Among 15 crystals that contain germanium, we calculate the minimum direct gap of one candidate at a time with RPBE in VASP 6.6.1, looking for one within 0.100 eV of 2.074 eV. For the geometry, an earlier relaxation with PBEsol was used.

To guide the search, the mean atomic mass of each candidate is listed below:

| candidate | structure | mean atomic mass (u) |
|---|---|---|
| MgGeO3 | C2/c | 28.99 |
| Sc2GeTe3Se | Imm2 | 89.19 |
| In2Ag2GeS6 | Cc | 64.58 |
| Si3Ge5 | P3m1 | 55.93 |
| GeO2 | P6_222 | 34.88 |
| Ge3N4 | P6_3/m | 39.13 |
| Ge2N2O | Cmc2_1 | 37.85 |
| Ge2SeS | Cm | 64.07 |
| HfSiGeSnO8 | Imm2 | 43.83 |
| GeS2 | I-42d | 45.58 |
| MgTiAu2Ge2 | R3m | 101.90 |
| SiGeO4 | P2_1 | 27.45 |
| MgGeO3 | Cmcm | 28.99 |
| Zr2SiGeO8 | Pmmm | 34.26 |
| Si5Ge | I-4m2 | 35.51 |

Previous results give us a rule of thumb for crystals that contain germanium. When their mean atomic mass is higher, their minimum direct gap is mostly smaller, and this guides the choice.

The search begins with Sc2GeTe3Se, giving 0.227 eV.

The value lies below the target. A crystal with a lower mean atomic mass should help, so Si3Ge5 (55.93 u) is next, giving 0.404 eV.

That is too low, so the next pick has a lower mean atomic mass: SiGeO4, at 27.45 u. It gives 4.114 eV.

Drawing a straight line through the last two points suggests a mean atomic mass of roughly 43.11 u. The nearest remaining candidate is HfSiGeSnO8 (43.83 u), which gives 2.091 eV.

This crystal fits the target of 2.074 eV, and the search ends here.